For SrMg2N2 (P4mm), the strain along [100] under uniaxial stress required to bring the mean nearest-neighbour distance to 2.1413 Å, within 0.0005 Å, was established by a series of PBEsol calculations with VASP. Only the settings -1.5, -1, -0.5 and 0 % could be sampled in the calculations.

The search was started at -1 %, where 2.1441 Å was found. The value obtained so far was too high. Since stretching a crystal usually moves its atoms apart, the search moved to -1.5 %, which gave 2.1410 Å. The target of 2.1413 Å is thus met within the tolerance, and the search was concluded after two runs. Exactly 2.1413 Å would be reached at approximately -1.452 %, as estimated by interpolation between the runs.